I search for the biaxial strain in the (0001) plane at which the volume per atom of InFe3O6 (R3) comes to 10.773 Å³, accepting a deviation of 0.030 Å³. Each run is a PBEsol calculation in GPAW 26.7.0. I can only carry out calculations at -1.5, 0, +1.5 and +3 % and at no other setting.

I start at +1.5 %, which gives 10.678 Å³. The result is too low. I know that stretching a crystal usually gives it more volume, so the next setting is +3 %. It gives 10.831 Å³. The results for +1.5 % and +3 % lie on either side of the target of 10.773 Å³, and there is no setting between them. Neither is within the tolerance. The closer one is +3 %, with 10.831 Å³. By linear interpolation the target corresponds to about +2.4 %.